It is to be determined at which biaxial strain in the (001) plane the density of states near the Fermi level of LaMnAu2 (P4/mmm) reaches 0.679 states/eV per atom, within 0.004 states/eV per atom. This is answered by calculations with PBEsol in Quantum ESPRESSO. Calculations can be performed only at -1, 0, +1 and +2 %.

The first run is made at 0 % and gives 0.652 states/eV per atom. The value obtained so far lies below the target. To determine the direction in which to proceed, a run at +2 % is added, and 0.714 states/eV per atom is obtained. A straight line through the last two runs reaches the target at about +0.9 %. The nearest available setting, +1 %, is used next and gives 0.681 states/eV per atom. This is within the tolerance around the target of 0.679 states/eV per atom, and the search is ended after three runs.